Tuning the transverse strain of Ba2SrTi3O9 (P4/mmm) through the strain along [001] under uniaxial stress

The transverse strain of Ba2SrTi3O9 (P4/mmm) should come to 0.114 %, within 0.030 %. The question is which strain along [001] under uniaxial stress achieves this, and r2SCAN calculations in the unnamed plane-wave code settle it. The calculations could be run only at -1, -0.5, +0.5 and +1 %.

The first run, at +1 %, gives −0.249 %. The result is too low. Basic physics says that a crystal that is stretched in one direction usually shrinks across it. This makes +0.5 % the sensible next setting. It returns −0.126 %. A straight line through the last two runs reaches the target at about −0.48 %. The nearest available setting is −0.5 %, which gives 0.127 %. It lies within the tolerance of the target. No further run is needed.

The table below lists every run described above, in the order in which it was made.

| strain (%) | transverse strain (%) |
|---|---|
| 1 | −0.249 |
| 0.5 | −0.126 |
| −0.5 | 0.127 |